Target: a lattice parameter a of 4.009 Å ± 0.003 Å for ZrTiGe2O6 (P4/mmm). Setting varied: pressure. Method: SevenNet-0, run in SevenNet. Only the settings 0, 2, 4, 6 and 8 GPa are available for runs.

A first run at 2 GPa yields 4.022 Å. So far the value is too high, and pressure usually shortens the lattice parameters. Hence the next run uses 6 GPa. Result: 3.995 Å. The last two runs give a linear estimate of about 3.9 GPa. At 4 GPa, the nearest available setting, the result is 4.008 Å. This matches the target of 4.009 Å within the tolerance, so the search ends after three runs.